The aim is to find, among 10 crystals of three elements, a crystal whose minimum direct gap is 2.539 eV within 0.080 eV. We calculate one candidate after another, using HSE06@PBE in GPAW 26.7.0. The geometries were not relaxed in this step, but earlier with PBE.

The mean atomic mass of each candidate is already known and is listed below.

| candidate | structure | mean atomic mass (u) |
|---|---|---|
| Ge2SnTe3 | Cm | 108 |
| KAlH4 | I-4m2 | 12 |
| CaCdO2 | P4/mmm | 46 |
| AlIn3N4 | P-43m | 53 |
| Al2InN3 | Cm | 35 |
| Mg3Zn5O8 | Pm | 33 |
| Al2GaAs3 | I-4m2 | 58 |
| MgZn3S4 | Pmm2 | 44 |
| ZrHf3S8 | P-4m2 | 74 |
| CdPbS2 | Cm | 96 |

For crystals of three elements, earlier results suggest that the minimum direct gap is mostly smaller where the mean atomic mass is higher. We let this guide the search. Starting with ZrHf3S8, we get 1.724 eV. That is too low, so next comes a crystal with a lower mean atomic mass: Al2GaAs3, whose mean atomic mass is 58 u. It gives 1.806 eV. Since this falls short, the next candidate should have a lower mean atomic mass. We take MgZn3S4, with 44 u, and get 3.379 eV. Drawing a straight line through the last two points, we expect the target at a mean atomic mass of roughly 51 u. AlIn3N4, with 53 u, is nearest among those left. Its result is 1.334 eV. The straight line through the last two results meets the target at a mean atomic mass of about 48 u, so CaCdO2, with 46 u, comes next. It gives 2.569 eV. This crystal meets the target of 2.539 eV within the tolerance, which ends the search after five runs.